### Search among crystals of space group I-4m2 for a crystal with a set maximum zone-centre phonon frequency without LO shift

Among 10 crystals of space group I-4m2, a crystal with a maximum zone-centre phonon frequency without LO shift of 1030.48 cm⁻¹, within 20.00 cm⁻¹, is sought. Candidates are calculated one after the other with PBEsol in SIESTA.

The bulk modulus of each candidate, as known from earlier calculations, is listed in the following table.

\begin{tabular}{lr}
\hline
candidate & bulk modulus (GPa) \\
\hline
NiCu2Ag & 166.5 \\
Sn4Pb & 39.2 \\
In2BSb3 & 54.4 \\
In5Sb3As2 & 46.6 \\
SrZnAu5 & 119.7 \\
ScTaSi2O8 & 235.2 \\
In3As2P & 59.6 \\
Zn2Cd3TeS4 & 63.5 \\
HfNbO4 & 170.1 \\
AlGa2Sb3 & 52.8 \\
\hline
\end{tabular}

Among crystals of space group I-4m2, a higher bulk modulus has mostly been found together with a higher maximum zone-centre phonon frequency without LO shift in earlier results. The choice of the next candidate is guided by this.

A first calculation was made for SrZnAu5, giving 206.83 cm⁻¹. Since the result was too low, ScTaSi2O8 was chosen next for its higher bulk modulus of 235.2 GPa. A value of 1032.59 cm⁻¹ was obtained. Since this crystal meets the target, it is taken as the result of the search, which required two runs.